Among 9 crystals of space group Fm-3m, a crystal with a volume per atom of 7.82 Å³ (tolerance 0.60 Å³) is sought. Each candidate is calculated separately with PBE in the unnamed code.

The following table gives the mean atomic mass of every candidate, which is available in advance.

```
candidate  mean atomic mass (u)
SnTe3                    125.38
CoSi2                     38.37
Bi3S                     164.75
NiPdGe6                   75.11
AuW3                     187.12
WI6                      135.03
B6N                       11.27
TiTa7                    164.31
BaO3                      46.33
```

For crystals of space group Fm-3m, earlier results indicate that mean atomic mass and volume per atom mostly rise together: a higher mean atomic mass goes with a larger volume per atom. This relation is used to select candidates.

The first candidate is BaO3. Its volume per atom is 15.69 Å³. To lower the result, B6N is chosen, whose mean atomic mass is lower (11.27 u). Its value is 7.44 Å³. This crystal is the one sought, and the search ends.